This brief seeks the pressure that brings the minimum direct gap of CsAu (CsCl type) to 1.26 eV within 0.03 eV, using r2SCAN in GPAW 26.7.0. Runs can be performed only at 0, 1, 2 and 4 GPa.

Starting at 0 GPa gives 1.84 eV. Too high at the first, end-of-range setting. That leaves settings on one side only. The next, 1 GPa, gives 1.66 eV. A linear estimate from the last two runs puts the target near 3.2 GPa. The closest setting available, 4 GPa, gives 1.27 eV. That meets the target of 1.26 eV within the tolerance, and the search stops after three runs.